We determine the strain along [0001] under uniaxial stress for which the mean nearest-neighbour distance of Mn3Al3Ir2 (P-6m2) equals 2.507 Å within 0.002 Å, and we do so by running SevenNet-0 calculations in SevenNet. For this question, the available settings are -2, -1, 0, +1 and +2 %, and we cannot compute any values in between.

We start at 0 % and obtain 2.522 Å. The current value is too high, and stretching a crystal usually moves its atoms apart. The next setting is therefore -2 %. It returns 2.504 Å.

Because one result at -2 % and one at 0 % enclose the target, we place the next run at -1 %, between them, which gives 2.513 Å. Settings -2 % and -1 % sit next to each other, and their results enclose 2.507 Å. Neither one is close enough, so the search ends without a match. The nearest result comes from -2 % (2.504 Å). Interpolating linearly between them gives about -1.7 %.